## Adjustment of pressure to obtain a given lattice parameter a in GaIn2Te2Se (Immm)

At which pressure does the lattice parameter a of GaIn2Te2Se (Immm) come to 4.187 Å, within a tolerance of 0.004 Å? This is established through calculations with r2SCAN using VASP 6.6.1. Calculations can be performed only at the following settings: 0, 1, 2 and 3 GPa.

The search begins at 0 GPa, where the result is 4.213 Å.

It is known that pressure usually shortens the lattice parameters. As the value at this stage is too high, the search proceeds to 1 GPa, which gives 4.187 Å. The value falls within the accepted tolerance, which brings the search to an end after two runs.